This part of the report searches 11 crystals that contain boron for one with a formation energy of 0.209 eV/atom, within 0.050 eV/atom, and the formation energy of each candidate is calculated in turn with PBE+D3(BJ) in VASP 6.6.1.

For each of the candidates, the mean nearest-neighbour distance had already been calculated previously, and the values are listed below.

| candidate | structure | mean nearest-neighbour distance (Å) |
|---|---|---|
| AlGa2B3Sb6 | P3m1 | 2.366 |
| AlB5P3N3 | Amm2 | 1.616 |
| BPO4 | I222 | 1.518 |
| GaB7PN7 | Imm2 | 1.521 |
| InB7P8 | Pmm2 | 1.880 |
| B3SbN4 | Imm2 | 1.480 |
| Sc3B5N8 | Imm2 | 1.607 |
| Al3B4AsN8 | Pmm2 | 1.588 |
| AlB7P8 | Imm2 | 1.882 |
| ScB7N8 | Amm2 | 1.479 |
| In3B5N8 | Imm2 | 1.636 |

The choice of candidates was guided by earlier results for crystals that contain boron, which show that those with a larger mean nearest-neighbour distance mostly have a higher formation energy as well.

The first candidate is AlGa2B3Sb6, whose formation energy comes out as 0.295 eV/atom. The result is too high, which points to a smaller mean nearest-neighbour distance. The next candidate is therefore AlB7P8, with a mean nearest-neighbour distance of 1.882 Å, and it gives 0.186 eV/atom. This is close enough to the target of 0.209 eV/atom, so this crystal is the one that was sought, found after two runs.